We now ask at which biaxial strain in the (0001) plane the density of MgCd2O3 (P-3m1) reaches 6.737 g/cm³, to within 0.020 g/cm³, and we answer this with calculations using PBE in CP2K 2026.2. We should keep in mind that runs are possible only at -2, -1, 0, +1 and +2 %.

Starting at 0 %, we obtain 6.663 g/cm³. We know that stretching a crystal usually lowers its density. With the current value too low, this points us toward −1 %, and the run there gives 6.743 g/cm³. That falls within the tolerance, so no further runs are needed, and the search is complete after two runs.